**Search among crystals of space group P6_3/mmc that contain arsenic for a set density**

Search among 15 crystals of space group P6_3/mmc that contain arsenic for a density of 2.4 g/cm³, tolerance 0.3 g/cm³. Method: PET-OMat-S in UPET, one candidate per run. Candidates and their known mean atomic mass:

```
candidate  mean atomic mass (u)
SrAgAs                    90.14
CeIrAs                   135.75
NaBeAs                    35.64
CaAuAs                   103.99
EuAgAs                   111.58
CaCuAs                    59.52
MgVAs2                    56.27
SrRhAs                    88.48
CePdAs                   107.15
Ag3As                     99.63
Li3As                     23.94
Nb2AsC                    68.19
SrPtAs                   119.21
SrPdAs                    89.65
Na3As                     35.97
```

Guide for the choice: among crystals of space group P6_3/mmc that contain arsenic, a higher mean atomic mass has mostly come with a higher density in earlier results. MgVAs2 is calculated first and gives 5.2 g/cm³. Above target. Next candidate: Li3As, whose mean atomic mass is lower at 23.94 u. Result: 2.5 g/cm³. This is the crystal that was looked for. The search ends after two runs.